The transverse speed of sound of crystals of space group P-6m2 that contain palladium: locating a target value

Among 11 crystals of space group P-6m2 that contain palladium, one is to be found whose transverse speed of sound equals 1.090 km/s within a tolerance of 0.060 km/s. The candidates are calculated one after another, with MACE-MPA-0 in MACE 0.3.16.

Earlier calculations provide the mean nearest-neighbour distance for every candidate, as given in the following table.

```
candidate  mean nearest-neighbour distance (Å)
MnFe2Pd                                 2.5215
Co3Pd                                   2.4869
Pd4Bi3Sb                                2.8285
In3Pd8Sb                                2.7182
Mn6PdIr                                 2.5463
Co5Pd3                                  2.5221
Ag3Pd3Sn2                               2.8938
Co2NiPd                                 2.5157
Th2Au3Pd                                2.9234
SrPdPt4                                 2.7870
Ni3Pd                                   2.5024
```

The selection is guided by earlier results for crystals of space group P-6m2 that contain palladium, in which a larger mean nearest-neighbour distance mostly accompanies a lower transverse speed of sound. A first calculation is made for Co3Pd, giving 3.000 km/s. The value lies above the target. A candidate with a larger mean nearest-neighbour distance is therefore needed, and Ag3Pd3Sn2, with 2.8938 Å, is calculated, giving 1.621 km/s. As the result is too high, Th2Au3Pd is taken next, its mean nearest-neighbour distance of 2.9234 Å being larger. The calculation gives 1.077 km/s. This result is within the tolerance of the target, so the search among the crystals is complete.